**Finding the pressure that gives Ga3BP2N2 (P3m1) a chosen mean nearest-neighbour distance**

At which pressure does the mean nearest-neighbour distance of Ga3BP2N2 (P3m1) come to 1.9716 Å, within 0.0020 Å? The following runs with PBEsol in VASP settle this. In this workflow the setting can take the values 0, 3, 6, 9 and 12 GPa and nothing in between.

Our first setting is 0 GPa. The result is 1.9823 Å. The current value is too high. Since pressure usually brings the atoms closer together, the next setting has to lie on the side that corrects this, which is 3 GPa. It gives 1.9707 Å. With that, the target is reached within the tolerance and the workflow stops.